For MgGeN2 (Pna2_1), the aim is to locate the share of Ge replaced by Si at which the density equals 4.31 g/cm³ within 0.06 g/cm³. The runs below were done with PET-MAD-S 1.6 in UPET 0.3.1. Calculations for this entry are available only at 0, 25, 50, 75 and 100 %.

A first calculation at 100 % returns 3.15 g/cm³. The opening run sat at the end of the available range and fell short of the target. Only one direction is left to try, so 75 % follows, with a result of 3.49 g/cm³.

Taking a straight line through the previous two runs, the target falls at about 15 %, and the closest setting that can be used, 25 %, produces 4.12 g/cm³. A linear estimate from the last two results puts the target near 10 %, so the next run is at 0 %, the closest setting available, and gives 4.41 g/cm³. No available setting reaches the target of 4.31 g/cm³ within the tolerance. It falls between the results of the neighbours 0 % and 25 %, of which 0 %, with 4.41 g/cm³, is the closer. Joining the two results with a straight line puts the target at approximately 9 %.